We looked for the uniaxial strain along x at which Y (hcp) has a shortest interatomic distance of 3.476 Å, to within 0.002 Å, using PBEsol in the unnamed plane-wave code. The possible settings were -3, -2.5, -2, -1.5, -1, -0.5, 0, +0.5, +1, +1.5, +2, +2.5 and +3 %, and runs were restricted to these.

At 0 %, the first calculation gave 3.489 Å. Because stretching a crystal usually moves its atoms apart and the last result was too high, the next setting followed directly: -1 %. Its run gave 3.481 Å. From a linear estimate through the last two runs, the target lay at about -1.62 %. We ran the nearest available setting, -1.5 %, and got 3.476 Å. That result met the target of 3.476 Å, and no further runs were made.